# Finding the pressure that gives MgZnSn2O4 (P4/nmm) its target volume per atom

This memo tracks a search: for MgZnSn2O4 (P4/nmm), what pressure brings the volume per atom to 14.4 Å³ within 0.1 Å³? Each run uses MACE-MPA-0+D3(BJ) in MACE 0.3.16. The settings available for runs are 0, 1, 2, 3 and 4 GPa, and only those.

The first run, at 0 GPa, gives 14.7 Å³. So far the result is too high. We know that pressure lowers the volume per atom, so that points to 1 GPa as the next setting. It gives 14.4 Å³. The search ends here, since this is within the tolerance. Total: two runs.